Using VASP at the rVV10 level, I search for the strain along [100] under uniaxial stress that brings the density of states near the Fermi level of CoNiSn2 (Pmm2) to 0.617 states/eV per atom, with a tolerance of 0.006 states/eV per atom. For the crystal structures, I relied on a prior relaxation performed with PBE. Only the settings -1.2, 0, +1.2 and +2.4 % could be computed, so the answer has to be chosen from among them.

The initial run at -1.2 % gives a value of 0.534 states/eV per atom. My first result, obtained at one limit of the settings, was below the target. With only one direction left to explore, I ran 0 % next and obtained 0.577 states/eV per atom. A linear estimate from the last two points gives about +1.1 %. I therefore run at +1.2 %, the nearest available setting, and get 0.616 states/eV per atom. This is close enough to 0.617 states/eV per atom to meet the tolerance, and I stopped there.

For completeness, I list every run in the sequence in which it was carried out.

| strain (%) | DOS within 0.2 eV of the Fermi level (states/eV per atom) |
|---|---|
| -1.2 | 0.534 |
| 0 | 0.577 |
| 1.2 | 0.616 |